**Finding a crystal with a chosen formation energy among crystals of space group Amm2 that contain phosphorus**

The question here is which of 10 crystals of space group Amm2 that contain phosphorus has a formation energy of −0.20 eV/atom, within 0.03 eV/atom. The formation energy is calculated one candidate at a time with PBEsol in Quantum ESPRESSO. The following table lists the mean nearest-neighbour distance of each candidate, taken from earlier calculations.

| candidate | mean nearest-neighbour distance (Å) |
|---|---|
| HfPN3 | 1.7320 |
| Ga4PN3 | 2.0112 |
| B4AsP2N | 1.7896 |
| Al4As3P | 2.4161 |
| Al2Ga2AsP3 | 2.3715 |
| Al4SbAs2P | 2.4418 |
| Al4PN3 | 1.9643 |
| Ga4Sb3P | 2.5065 |
| Li4Si2PN3 | 1.8156 |
| B4PN3 | 1.6286 |

Since earlier results for crystals of space group Amm2 that contain phosphorus show that a larger mean nearest-neighbour distance mostly goes with a higher formation energy, the mean nearest-neighbour distance serves as a guide in this search.

The search begins with Al4PN3. Its calculated formation energy is −0.97 eV/atom. That is below the target, so we choose Al4SbAs2P, whose mean nearest-neighbour distance of 2.4418 Å is larger. It gives −0.35 eV/atom. This is too low, so a crystal with a larger mean nearest-neighbour distance is next: Ga4Sb3P, whose mean nearest-neighbour distance is 2.5065 Å. It gives −0.14 eV/atom. The search ends here without a match. Based on the results so far and the rule that guided the search, the wanted crystal should have a mean nearest-neighbour distance between 2.4418 Å and 2.5065 Å, but none of the untried candidates falls in that range. The closest result came from Ga4Sb3P, at −0.14 eV/atom.